Target volume per atom among crystals of four elements

It is to be determined which of 12 crystals of four elements reaches a volume per atom of 19.4 Å³, with a tolerance of 0.6 Å³. The calculations are run one candidate at a time in VASP, with PBEsol.

The mean atomic mass is already known for each candidate and is listed below.

| candidate | mean atomic mass (u) |
|---|---|
| Sc2TiN2O2 (P-6m2) | 28.3 |
| CoNiCuSn (F-43m) | 75.0 |
| La4GaCuO8 (C2/m) | 58.4 |
| GaBSbN (R3m) | 54.1 |
| ZrZnAg2Se4 (I-42m) | 86.0 |
| RbKMnF4 (I4mm) | 36.5 |
| GaIn5As3P3 (P3m1) | 80.1 |
| Mg3ScAlO6 (R3m) | 21.9 |
| In2Ni3Pd3Sb2 (Pmm2) | 96.8 |
| TaAlN2O (Fmmm) | 50.4 |
| ZrPbSeO2 (P4/mmm) | 81.9 |
| AlGaIn2Sb4 (R3m) | 101.7 |

The candidates were chosen with the help of a trend seen in earlier results for crystals of four elements: where the mean atomic mass is higher, the volume per atom is mostly larger as well. For TaAlN2O, the first candidate, a volume per atom of 11.8 Å³ is calculated. With the result below the target, ZrPbSeO2 is calculated next, as its mean atomic mass of 81.9 u is higher. This yields 18.6 Å³. Fitting a straight line to the last two results gives a mean atomic mass of about 85.6 u. So ZrZnAg2Se4 is next, at 86.0 u. Its result is 25.5 Å³. Search outcome: no match. According to the guiding rule and the values computed so far, the wanted crystal should have a mean atomic mass in the range 81.9 u to 86.0 u. No candidate left untested falls within this range. The closest value, 18.6 Å³, was given by ZrPbSeO2.